**Finding the share of Al replaced by Ga that gives Al (fcc) a chosen mean nearest-neighbour distance**

This section looks for the share of Al replaced by Ga that gives Al (fcc) a mean nearest-neighbour distance of 2.90 Å, allowing a tolerance of 0.01 Å. The calculations were carried out with r2SCAN in GPAW 26.7.0. The calculations were limited to the settings 0, 12.5, 50, 75 and 100 %. Any answer therefore refers to one of these values rather than to a point in between.

A first run was made at 12.5 %, and the result is 2.83 Å. This is too low, and one run does not show which way to go, so a second run was made at 0 %. It gives 2.82 Å. A straight line through the last two runs reaches the target at about 100 %. The nearest available setting is 100 %, which gives 2.94 Å. The last two runs, joined by a straight line, point to about 67 %. At 75 %, the closest setting to that, the value is 2.90 Å. This is within the tolerance, so the search ended here.